## Search over share of As replaced by P for a chosen longitudinal speed of sound in InAs (zinc blende)

At which share of As replaced by P does the longitudinal speed of sound of InAs (zinc blende) come to 4.508 km/s, within 0.040 km/s? Calculations with PET-OMAD-S in UPET are used to answer this. Calculations are available only at the following settings: 0, 25, 50, 75 and 100 %.

At 100 %, the first run yields 4.710 km/s. The first run was made at a setting at one end of the range, and its value was too high, so only settings on one side remain. The next run therefore uses 75 %, which gives 4.518 km/s. This is within the tolerance, and the search ends after two runs.